### Selecting from crystals that contain gallium by mean nearest-neighbour distance

The aim is to find, among 8 crystals that contain gallium, a crystal whose mean nearest-neighbour distance is 2.44 Å to within 0.04 Å. The mean nearest-neighbour distance was computed with r2SCAN+D3(BJ) in the unnamed code, one candidate at a time.

The following table gives the known mean atomic mass of each candidate.

<table>
<tr><th>candidate</th><th>structure</th><th>mean atomic mass (u)</th></tr>
<tr><td>GaSe</td><td>P6_3mc</td><td>74</td></tr>
<tr><td>Ga7In</td><td>I4/mmm</td><td>75</td></tr>
<tr><td>Li3AlGa2O6</td><td>Cm</td><td>24</td></tr>
<tr><td>InGaZnO4</td><td>R3m</td><td>45</td></tr>
<tr><td>GaIn</td><td>Cmmm</td><td>92</td></tr>
<tr><td>Ga3In5</td><td>Fmmm</td><td>98</td></tr>
<tr><td>Ga3BSb2N2</td><td>Pm</td><td>61</td></tr>
<tr><td>Ga8Se5S3</td><td>P3m1</td><td>66</td></tr>
</table>

In earlier results for crystals that contain gallium, the mean atomic mass and the mean nearest-neighbour distance mostly rise together, so that a higher mean atomic mass goes with a larger mean nearest-neighbour distance. We use this to pick candidates.

A first calculation for Ga7In gives 2.87 Å. The value lies above the target. A crystal with a lower mean atomic mass is therefore next: Ga3BSb2N2, whose mean atomic mass is 61 u. It gives 2.02 Å. From the last two results, a straight line suggests a mean atomic mass of about 68 u. The nearest candidate still available is Ga8Se5S3, with 66 u, and its result is 2.41 Å. That matches the target of 2.44 Å, so this is the crystal sought, found after three runs.